Choice of the strain along [010] under uniaxial stress for a prescribed volume per atom of CoRu3 (Imm2)

The target is a volume per atom of 12.41 Å³ ± 0.02 Å³ for CoRu3 (Imm2). The strain along [010] under uniaxial stress is varied and each setting is evaluated with PBEsol in Quantum ESPRESSO. Calculations are available only at the following settings: -3, -1.5, 0, +1.5 and +3 %.

The search starts at 0 %, giving 12.58 Å³. It is known that stretching a crystal usually gives it more volume. As the value so far is too high, the search moves to -1.5 %, which gives 12.49 Å³. From a straight line through the last two runs, the target lies at about -2.8 %. The run at -3 %, the closest available setting, gives 12.41 Å³. This meets the target of 12.41 Å³ within tolerance, and the search stops.